The lattice parameter a of YAl5N6 (P-3m1) as a function of pressure

At which pressure does the lattice parameter a of YAl5N6 (P-3m1) come to 2.949 Å, to within 0.002 Å? This question is addressed through r2SCAN calculations carried out in VASP. Runs are possible at 0, 4, 8 and 12 GPa and at no other settings.

The initial run was made at 0 GPa and produced 2.964 Å. Because pressure usually shortens the lattice parameters, a value that is too high indicates which side of the range to pursue. The run at 8 GPa was chosen on that basis and yields 2.932 Å. A linear estimate from the last two results places the target at about 3.8 GPa. The run was made at 4 GPa, the closest setting available, and yielded 2.948 Å. This value agrees with the target of 2.949 Å within the tolerance, and the search ends here.

The table below gives the complete record of runs, arranged in the order in which they were made.

```
pressure (GPa)  a (Å)
0               2.964
8               2.932
4               2.948
```